## Searching among crystals of space group P6/mmm for a crystal with a chosen Debye temperature

Calculations at the PBEsol level in VASP are used here to find, one by one, which of 9 crystals of space group P6/mmm has a Debye temperature of 357 K, within 20 K. Below, each candidate is listed with its known mean atomic mass.

| candidate | mean atomic mass (u) |
|---|---|
| Li2Pt | 70 |
| ZrB2 | 38 |
| SrPd5 | 103 |
| CaPd5 | 95 |
| HfNb3B8 | 45 |
| Sn | 119 |
| MgCu2 | 50 |
| Y3ScB8 | 33 |
| BaPd5 | 112 |

For crystals of space group P6/mmm, earlier results indicate that Debye temperature mostly falls where mean atomic mass is higher. The search uses this to pick candidates.

Starting with Li2Pt, the calculation gives 272 K.

Since the result is too low, MgCu2 is chosen next for its lower mean atomic mass of 50 u, and it gives 360 K.

That matches 357 K closely enough, so the search stops after two runs.